### How to find the biaxial strain in the (010) plane that gives Nb2O5 (C2/m) a wanted in-plane stress

Our question is simple to state: what biaxial strain in the (010) plane brings the in-plane stress of Nb2O5 (C2/m) to −4.8 GPa, to within 0.7 GPa? Calculations with PBEsol in VASP will tell us. Runs are available at -2, -1, +1 and +2 % and at no other settings.

To begin, we try +1 %. The result is 2.6 GPa. The result is too high, and more stretching needs more tensile stress. Following that, we choose −1 % for the next run and obtain −3.1 GPa. From a linear estimate through the last two runs we get about −1.6 %, so we run at the nearest available setting, −2 %. It gives −6.6 GPa. The search ends without a match. The settings −2 % and −1 % sit next to each other, and the target of −4.8 GPa falls between their results, yet both miss the tolerance. Of the two, −1 % comes closest with −3.1 GPa. If we draw a straight line between the two results, it meets the target at roughly −1.5 %.

For reference, here are all the runs from this section, in the order they were carried out.

```
strain (%)  in-plane stress (GPa)
1                             2.6
−1                           −3.1
−2                           −6.6
```